## Searching among films that contain indium for a target surface energy

Calculations with PET-OMat-S+D3(BJ) in UPET are used, one candidate at a time, to find which of 12 films that contain indium has a surface energy of 0.70 J/m² to within 0.07 J/m². Earlier calculations give the mean nearest-neighbour distance of each candidate, as listed below.

| candidate | crystal structure | film | mean nearest-neighbour distance (Å) |
|---|---|---|---|
| Al2InSbAs2(010) | Imm2 | 6.4 Å | 2.550 |
| AlInAsP(010) | Pm | 18.4 Å | 2.436 |
| ScGaInN3(11-20) | P3m1 | 7.9 Å | 2.116 |
| AlInSe3(10-10) | R32 | 7.8 Å | 2.455 |
| Sc2Al3InN6(10-10) | P31m | 9.8 Å | 1.916 |
| GaIn2Sb3(100) | I-4m2 | 9.0 Å | 2.760 |
| In4AsP2N(11-20) | R3m | 8.2 Å | 2.402 |
| AlGa2In2P5(11-20) | R3m | 8.0 Å | 2.398 |
| Ga2In3Sb2As3(11-20) | R3m | 4.4 Å | 2.572 |
| GaInAs2(11-20) | R3m | 6.2 Å | 2.511 |
| AlIn4As5(100) | I-4m2 | 6.4 Å | 2.596 |
| Y2Sc2InN5(100) | C2/m | 14.1 Å | 2.208 |

Among films that contain indium, a larger mean nearest-neighbour distance has mostly gone with a lower surface energy in earlier results, and the choice of candidates follows this.

With Sc2Al3InN6(10-10) as the first candidate, the result is 1.71 J/m². To bring the value down, the next candidate is Y2Sc2InN5(100), whose mean nearest-neighbour distance is larger at 2.208 Å. The result is 2.99 J/m². Contrary to expectation, the value for Y2Sc2InN5(100) moves away from the target. Clearly mean nearest-neighbour distance is not the only factor, and the search continues. With the value too high, GaIn2Sb3(100) follows, having a larger mean nearest-neighbour distance of 2.760 Å. It gives 0.56 J/m². To bring the value up, the next candidate is AlIn4As5(100), whose mean nearest-neighbour distance is smaller at 2.596 Å. The result is 0.73 J/m². Here the tolerance is met, and this crystal is the one that was looked for.